The aim is the biaxial strain in the (0001) plane that brings the in-plane stress of Nb2AsC (P6_3/mmc) to −3.6 GPa, within 0.7 GPa. Calculations with PET-OMat-S in UPET 0.3.1 answer this. Runs exist for -2.4, -1.2, +1.2 and +2.4 % and for no other setting.

A first run at −2.4 % gives −7.4 GPa. The value so far is too low. Since more stretching needs more tensile stress, the next setting is −1.2 %, which gives −3.7 GPa. This meets the target within tolerance, which ends the search.